The question here is which biaxial strain in the (001) plane brings the mean nearest-neighbour distance of BaSrHfTiO6 (F-43m) to 2.1269 Å, within 0.0020 Å. I ran PBEsol in VASP to find it. The available runs cover -2.25, -1.5, -0.75 and 0 % and nothing in between.

I start at -0.75 % and get 2.1390 Å. With the value too high, I used what is known from physics: stretching a crystal usually moves its atoms apart. That pointed me to -2.25 %, and the run gave 2.1162 Å. Drawing a straight line through the last two results puts the target at about -1.55 %. At -1.5 %, the nearest setting I can use, the result is 2.1275 Å. This result meets the target within the tolerance, and three runs were enough.